The question to be answered is at which biaxial strain in the (001) plane the density of NiPtRu2 (P4mm) reaches 13.65 g/cm³, within 0.03 g/cm³. It is answered by calculations with MACE-MPA-0 in MACE 0.3.16. It is assumed that runs are possible at -2.4, -1.2, 0, +1.2 and +2.4 % and at no other settings.

A starting value of 13.98 g/cm³ is obtained at -1.2 %.

It is known that stretching a crystal usually lowers its density. With the current value too high, the setting is therefore moved to +1.2 %, and 13.67 g/cm³ is obtained.

This is within the tolerance, and the search is ended.